### Search for a target transverse speed of sound among crystals of three elements

The transverse speed of sound of 11 crystals of three elements is calculated one candidate at a time, with MACE-MPA-0 in MACE, until one comes within 0.070 km/s of 2.456 km/s. The candidates and their known mean atomic mass are listed below.

```
candidate              mean atomic mass (u)
MgSn3Se4 (Pm-3m)                       87.0
SiSn3O8 (P2/m)                         42.7
CuScO2 (P6_3/mmc)                      35.1
PtRhSi (half-Heusler)                 108.7
CoCuPt (I4mm)                         105.9
TiAl3Co2 (P-3m1)                       41.1
SrPdO2 (P4/mmm)                        56.5
Zr2HfO (C2/c)                          94.2
GdY2N3 (P-3m1)                         62.8
FeCu2Mo (Pmmm)                         69.7
Sc2NbO5 (Cmc2_1)                       32.9
```

The choice was guided by a trend found in earlier results for crystals of three elements: where the mean atomic mass is higher, the transverse speed of sound is mostly lower.

For the first candidate, SiSn3O8, the transverse speed of sound comes out as 3.980 km/s.

The value exceeds the target. The next candidate therefore has a higher mean atomic mass: CoCuPt, at 105.9 u, which gives 2.414 km/s.

This crystal is therefore the one sought.